To find which of 14 crystals of space group Cc that contain oxygen reaches a minimum optical phonon frequency of 46.9 cm⁻¹ within 4.0 cm⁻¹, we ran MACE-MPA-0 calculations in MACE 0.3.16, one candidate at a time. Each candidate's bulk modulus had been calculated earlier. These values are given below.

| candidate | bulk modulus (GPa) |
|---|---|
| BiPO5 | 36 |
| ScAlO3 | 92 |
| YMg2PO6 | 104 |
| SiSnN2O | 70 |
| ScInO3 | 151 |
| HfGeN2O | 44 |
| YAlO3 | 70 |
| Na4GeO3 | 40 |
| ZrTiN2O | 170 |
| ZrSiN2O | 121 |
| Ti2N2O | 201 |
| YMg2NbO6 | 98 |
| Lu4NbAlO10 | 89 |
| HfSiN2O | 122 |

Earlier results for crystals of space group Cc that contain oxygen showed that those with a higher bulk modulus mostly have a higher minimum optical phonon frequency. This guided the choice of candidates.

For SiSnN2O, the first candidate, the result was 99.4 cm⁻¹. Since the result was too high, we chose BiPO5, with a lower bulk modulus (36 GPa). Its result was 49.0 cm⁻¹. This was the crystal we were looking for, so the search ended after two runs.